Using r2SCAN in VASP 6.6.1, we go through 11 crystals that contain titanium one by one, looking for a density of states near the Fermi level of 0.52 states/eV per atom within 0.02 states/eV per atom.

The table below lists the volume per atom for each candidate, taken from earlier calculations.

\begin{tabular}{lrr}
\hline
candidate & structure & volume per atom (Å³) \\
\hline
TiMo3 & Cmmm & 15.78 \\
TiTaAl2 & P4/mmm & 16.33 \\
HfTiN2 & R3m & 13.30 \\
TiMo & Cmmm & 15.86 \\
Ti2Nb3N5 & C2/m & 10.25 \\
TiTaSi2 & Pmm2 & 15.28 \\
Ti4Al3Si & Cmmm & 15.52 \\
Ti2WGe6 & C222 & 15.45 \\
Ti3V2C2N3 & R3m & 9.35 \\
TiTaC2 & R-3m & 10.68 \\
HfTiNb2Si4 & Pmmm & 15.87 \\
\hline
\end{tabular}

Earlier results for crystals that contain titanium show that those with a larger volume per atom mostly have a higher density of states near the Fermi level, which helps choose where to look next.

First up is TiTaC2, with a density of states near the Fermi level of 0.28 states/eV per atom. Below the target. HfTiN2 has a larger volume per atom, 13.30 Å³, and gives 0.35 states/eV per atom. That is too low, so a crystal with a larger volume per atom is next: TiTaSi2, whose volume per atom is 15.28 Å³. It gives 0.37 states/eV per atom. Too low a value calls for a larger volume per atom. The candidate TiTaAl2, with 16.33 Å³, is calculated next and gives 0.60 states/eV per atom. The linear estimate from the last two results is a volume per atom of about 15.96 Å³. We take HfTiNb2Si4, at 15.87 Å³ the nearest one left, and get 0.47 states/eV per atom. We are closing this search with no hit. Judging by the results so far and the rule we searched by, the volume per atom of the wanted crystal should lie between 15.87 Å³ and 16.33 Å³. None of the untried candidates has a volume per atom in that interval. The closest was HfTiNb2Si4, with 0.47 states/eV per atom.